**Target mean nearest-neighbour distance within crystals that contain zinc**

The task is to find, among 17 crystals that contain zinc, one whose mean nearest-neighbour distance is 2.451 Å within 0.050 Å. Calculations use MACE-MPA-0 in MACE 0.3.16, one crystal at a time. The mean atomic mass of each candidate is already known:

| candidate | mean atomic mass (u) |
|---|---|
| ZnFe5 (Cmmm) | 57 |
| Zn2NiAu (Heusler) | 97 |
| ZnSnAsP (P-4) | 72 |
| ZnCO3 (R-3c) | 25 |
| ZnSiP2 (P4/mmm) | 39 |
| ZnPbSeS (Pmm2) | 96 |
| ZnCdTeSe (I-4m2) | 96 |
| Zn3CoF8 (C2/m) | 34 |
| CaZnCd2O4 (P1) | 49 |
| Zn2SO (P-4m2) | 45 |
| ZnSnS2 (P4/mmm) | 62 |
| Zn2AsHO5 (P-1) | 32 |
| MgZr2ZnO6 (Cm) | 37 |
| Hf4ZnAl6Ag (C2/m) | 87 |
| Mg2ZnCdO4 (P3m1) | 36 |
| Zn2AuPd (Heusler) | 109 |
| ZnGa4CdO8 (C2/m) | 42 |

Guide for crystals that contain zinc, from earlier results: a higher mean atomic mass mostly comes with a larger mean nearest-neighbour distance. The first candidate is ZnCdTeSe. Its mean nearest-neighbour distance comes out at 2.626 Å. Above the target. A lower mean atomic mass is tried with Hf4ZnAl6Ag (87 u), which gives 2.759 Å. Hf4ZnAl6Ag goes the wrong way despite its mean atomic mass. Other factors count too, and the search continues. Since the value is too high, I choose a crystal with a lower mean atomic mass, namely ZnSnS2 at 62 u. Its result is 2.747 Å. Too high. Next comes ZnGa4CdO8, with a lower mean atomic mass of 42 u, giving 1.958 Å. A straight line through the last two results puts the target at a mean atomic mass of about 54 u. Of those left, ZnFe5 comes nearest (57 u) and gives 2.484 Å. The match to 2.451 Å identifies this crystal as the one sought. Five runs were made in all.